The task is to identify, among 12 crystals that contain carbon, a crystal whose density equals 8.00 g/cm³ within 0.30 g/cm³. Calculations are performed with SevenNet-l3i5 in SevenNet for one candidate at a time.

For every candidate the mean atomic mass is known in advance, and it is given in the table below.

| candidate | structure | mean atomic mass (u) |
|---|---|---|
| VMoC2 | R-3m | 43 |
| TiVCN | P4/mmm | 31 |
| Nb2WCN2 | Pm | 68 |
| TaSi3Ge2C2 | Pm | 54 |
| Zr2HfCN2 | I4mm | 67 |
| GeSnC14 | P-4m2 | 22 |
| NaC | I4_1/acd | 18 |
| TaSiC2 | P-4m2 | 58 |
| Si2SnCO8 | C2 | 26 |
| NbMoCN | Pmn2_1 | 54 |
| TiWC | P3m1 | 81 |
| MgNi3C | Pm-3m | 42 |

For crystals that contain carbon, earlier results indicate that a higher mean atomic mass mostly comes with a higher density, so the next candidate is picked accordingly.

The search starts with Si2SnCO8, whose density is calculated to be 3.39 g/cm³. To raise the value toward the target, a crystal with a higher mean atomic mass is chosen next: Zr2HfCN2, at 67 u, which gives 8.96 g/cm³. By a straight line through the last two results, the target lies near a mean atomic mass of 60 u. TaSiC2 comes closest among the rest (58 u) and gives 7.81 g/cm³. The calculation for TaSiC2 gives 7.81 g/cm³, which is within the tolerance, so the search is complete after three runs.